# Adjustment of biaxial strain in the (0001) plane to reach a target volume per atom in CuAuSn2 (P3m1)

Calculations with PBEsol in GPAW 26.7.0 are used to find the biaxial strain in the (0001) plane at which the volume per atom of CuAuSn2 (P3m1) comes to 19.72 Å³, to within 0.04 Å³. Calculations are available only at -3.6, -2.4, -1.2 and 0 %.

A first calculation at 0 % yields 20.36 Å³.

So far the result is too high. It is known that stretching a crystal usually gives it more volume. The search therefore moves to −2.4 %, and the result there is 19.75 Å³. The result meets the target of 19.72 Å³ within the tolerance, so the search stops after two runs.